# WSe2 (single layer): adjusting the biaxial strain in its plane to reach a set electron affinity

Using CP2K and PBE, we search for the biaxial strain in its plane at which WSe2 (single layer) reaches an electron affinity of 4.122 eV within 0.030 eV. Calculations are available only at the following settings: 0, +1, +2 and +4 %.

At 0 %, the first result is 3.488 eV.

Here the first result is too low, and it came from an extreme setting. That leaves settings on one side only. Taking +2 % next, we obtain 3.815 eV.

From a linear estimate based on the last two results, the target lies near +3.9 %. At +4 %, the closest setting, the result is 4.112 eV.

With this result inside the tolerance, the search ends after three runs.